## Formation energy across crystals that contain indium: searching for a target value

We have 14 crystals that contain indium and want the one whose formation energy is -0.8809 eV/atom, give or take 0.0800 eV/atom. Each candidate is calculated separately with PBEsol in Quantum ESPRESSO 7.5.

The mean atomic mass of each candidate, known in advance, is listed here.

\begin{tabular}{lrr}
\hline
candidate & structure & mean atomic mass (u) \\
\hline
YAlIn2N4 & Cmmm & 50 \\
VInO4 & Cmmm & 38 \\
Al3In2As5 & R3m & 69 \\
AlInO3 & I4/mcm & 38 \\
InAgAu2 & Amm2 & 154 \\
AlIn4N5 & I4/mmm & 56 \\
Li5In3O4 & Pm & 37 \\
Sc3In5N8 & P222 & 51 \\
In2CuSn2 & C2/c & 106 \\
AlGa2In2As5 & R3m & 77 \\
In3Ag5O4 & C2/m & 79 \\
Ga2In2As3N & Pm & 76 \\
InFeH2S4 & Amm2 & 38 \\
Y2ScAl2In3N8 & Pm & 46 \\
\hline
\end{tabular}

Looking at earlier results for crystals that contain indium, the ones with a higher mean atomic mass mostly show a higher formation energy, so the mean atomic mass serves as a guide in the choice.

The calculation for AlInO3, the first candidate, gives -2.2027 eV/atom.

The result is below the target, so I moved to a crystal with a higher mean atomic mass, namely In2CuSn2 (106 u). That gives -0.0172 eV/atom.

A linear estimate from the last two results suggests a mean atomic mass of about 79 u. Among those left, In3Ag5O4 is closest with 79 u. Its result is -0.2170 eV/atom.

Too high. A lower mean atomic mass should help, so YAlIn2N4 is next, with a mean atomic mass of 50 u, and it gives -0.6419 eV/atom.

The result is above the target, so I moved to a crystal with a lower mean atomic mass, namely Y2ScAl2In3N8 (46 u). That gives -0.8914 eV/atom.

So this crystal is the one, found after five runs.